For MoSeS (P-6m2), the biaxial strain in the (0001) plane is sought at which the maximum zone-centre phonon frequency without LO shift equals 439.24 cm⁻¹ to within 0.50 cm⁻¹. Each run uses SevenNet-0+D3(BJ) in SevenNet. The available settings are limited to -0.75, 0, +0.75 and +1.5 %.

The first run, at 0 %, gives 436.06 cm⁻¹. The result is too low. With only one point the direction is unknown, so the next run is at -0.75 %, giving 431.04 cm⁻¹.

A straight line through the last two runs reaches the target at about +0.48 %. The nearest available setting is +0.75 %, which gives 439.26 cm⁻¹. The target value 439.24 cm⁻¹ is reached within the tolerance, which ends the search.